The aim is to find the strain along [010] under uniaxial stress at which In4Au (C2/m) has a transverse strain of −0.623 %, to within 0.060 %. Each trial setting is calculated with PBEsol using VASP. Runs are available at -1.6, -0.8, +0.8 and +1.6 % and at no other settings.

The first run, at −0.8 %, gives 0.217 %. The value obtained so far is too high. Since a crystal that is stretched in one direction usually shrinks across it, the next run uses +0.8 %, which gives −0.261 %. Drawing a straight line through the last two points puts the target near +2.01 %. We run the closest available setting, +1.6 %, and obtain −0.601 %. The result is close enough to the target of −0.623 %, and no further runs are needed.

Each of the runs above appears in the table below, in the order it was made.

```json
[
  {"strain (%)": -0.8, "transverse strain (%)": 0.217},
  {"strain (%)": 0.8, "transverse strain (%)": -0.261},
  {"strain (%)": 1.6, "transverse strain (%)": -0.601}
]
```